At which pressure does the effective electron mass of AgCNO (P2_1/m) come to 1.370 mₑ, within 0.008 mₑ? The question was answered with GLLB-SC calculations carried out in GPAW. Before these calculations, all structures were relaxed with r2SCAN+D3(BJ). Runs are available at 0, 1.5, 3 and 4.5 GPa and at no other settings, which means the setting in question can only be one of these.

At 0 GPa, the first value obtained is 1.522 mₑ. The first run sat at one end of the available settings, and its value came out too high. That left settings on one side only, so the search moved to 3 GPa, which gave 1.397 mₑ. The change went the right way but fell short, and a run further along, at 4.5 GPa, yields 1.365 mₑ. This lies within the tolerance, so the search ends here after three runs. Interpolated between the runs, the setting for exactly 1.370 mₑ comes to about 4.27 GPa.